We have 14 crystals of space group P4/mmm and want the one whose formation energy is −1.52 eV/atom, give or take 0.10 eV/atom. Each candidate is calculated separately with PBEsol in VASP 6.6.1. From earlier calculations we already know the mean nearest-neighbour distance of each candidate:

```json
[
  {"candidate": "TiTaSi2", "mean nearest-neighbour distance (Å)": 2.53},
  {"candidate": "BaSrW2O6", "mean nearest-neighbour distance (Å)": 2.16},
  {"candidate": "YSc2N3", "mean nearest-neighbour distance (Å)": 2.25},
  {"candidate": "Ni3PtGe4", "mean nearest-neighbour distance (Å)": 2.56},
  {"candidate": "HfTaCN", "mean nearest-neighbour distance (Å)": 2.23},
  {"candidate": "Gd2TiAlO6", "mean nearest-neighbour distance (Å)": 2.03},
  {"candidate": "NbIrRu2", "mean nearest-neighbour distance (Å)": 2.73},
  {"candidate": "SrMg2Tl", "mean nearest-neighbour distance (Å)": 3.22},
  {"candidate": "FeNiPdPt", "mean nearest-neighbour distance (Å)": 2.57},
  {"candidate": "CaCdAsH", "mean nearest-neighbour distance (Å)": 2.44},
  {"candidate": "FeNi2Pd", "mean nearest-neighbour distance (Å)": 2.55},
  {"candidate": "FeCo7", "mean nearest-neighbour distance (Å)": 2.45},
  {"candidate": "Ca2HfTiO6", "mean nearest-neighbour distance (Å)": 2.10},
  {"candidate": "AgHg2N", "mean nearest-neighbour distance (Å)": 2.26}
]
```

What helps in picking candidates is that, for crystals of space group P4/mmm, earlier results mostly pair a larger mean nearest-neighbour distance with a higher formation energy.

The calculation for FeNiPdPt, the first candidate, gives −0.09 eV/atom.

The result is above the target, so I moved to a crystal with a smaller mean nearest-neighbour distance, namely HfTaCN (2.23 Å). That gives −1.28 eV/atom.

A linear estimate from the last two results suggests a mean nearest-neighbour distance of about 2.16 Å. Among those left, BaSrW2O6 is closest with 2.16 Å. Its result is −2.47 eV/atom.

So the search ends without a hit. Going by the results so far and the rule that guided the search, the crystal we want should have a mean nearest-neighbour distance between 2.16 Å and 2.23 Å, but none of the candidates left untried falls in that window. The closest we got was HfTaCN's, at −1.28 eV/atom, after three runs.